Setting the density of Cd5Se2S3 (R3m) by pressure

At what pressure does the density of Cd5Se2S3 (R3m) reach 5.57 g/cm³, within 0.03 g/cm³? We answer this with Stillinger-Weber calculations in LAMMPS 22 Jul 2025. Only 0, 2, 4 and 8 GPa can be used as settings for the runs.

The first run, at 0 GPa, gives 5.22 g/cm³. Pressure raises the density, as is well established. With the value too low, the search moves to 2 GPa and obtains 5.40 g/cm³.

A straight line through the last two runs reaches the target at about 3.9 GPa. The nearest available setting is 4 GPa, which gives 5.56 g/cm³. This is close enough to 5.57 g/cm³, and the search ends after three runs.